Among 11 crystals that contain palladium, we look for one whose maximum atomic spin moment comes to 2.79 μB within 0.09 μB, calculating the maximum atomic spin moment with WC in FLEUR MaX-R8.1 for one candidate after another. The geometries on which these values rest were obtained earlier by relaxation with PBE.

The density of states near the Fermi level of each candidate is already known from earlier calculations and is listed in the following table.

```
candidate	DOS within 0.2 eV of the Fermi level (states/eV per atom)
Fe2CoPd (R3m)	0.911
Co4PdPt (R-3m)	1.144
MnNiPdPt (Pmmm)	0.937
CoNi2Pd (I4/mmm)	1.333
FePd (R-3m)	0.942
Fe2Co2NiPd3 (P2/m)	0.912
NiPd (P4/mmm)	1.690
Ni2PdPt (I4/mmm)	1.533
Fe2PdPt (Pmmm)	0.680
Co3Pd (P-6m2)	1.031
FePd (CsCl type)	1.472
```

Earlier results for crystals that contain palladium show that those with a higher density of states near the Fermi level mostly have a smaller maximum atomic spin moment. This guides the choice among the candidates. Taking CoNi2Pd as the first candidate, we obtain a maximum atomic spin moment of 1.90 μB. The value is below the target, and the next candidate is therefore Co3Pd, whose density of states near the Fermi level of 1.031 states/eV per atom is lower. Its result is 1.83 μB. The result for Co3Pd departs from the target, against the rule of thumb, which makes clear that the density of states near the Fermi level is not all that counts. The search proceeds nonetheless. To raise the result, a crystal with a lower density of states near the Fermi level is chosen, namely Fe2CoPd at 0.911 states/eV per atom, and it yields 2.83 μB. At 2.83 μB, the result for Fe2CoPd falls within the tolerance, and no further candidates need to be calculated.